Search for the biaxial strain in its plane that gives ZrHfSe2S2 (single layer) a target band gap

The question is at which biaxial strain in its plane the band gap of ZrHfSe2S2 (single layer) reaches 0.87 eV, within 0.02 eV. Calculations with optB88-vdW in Quantum ESPRESSO answer it. The calculations used structures relaxed earlier with PBE. Calculations can be performed at 0, +1, +2 and +3 % and at no other setting.

The first run is made at 0 %. It gives 0.75 eV.

Step one took the extreme setting. The value came out too low. This leaves settings on a single side. +1 % is chosen next. The result is 0.87 eV.

The tolerance is met. The search concludes with two runs in total.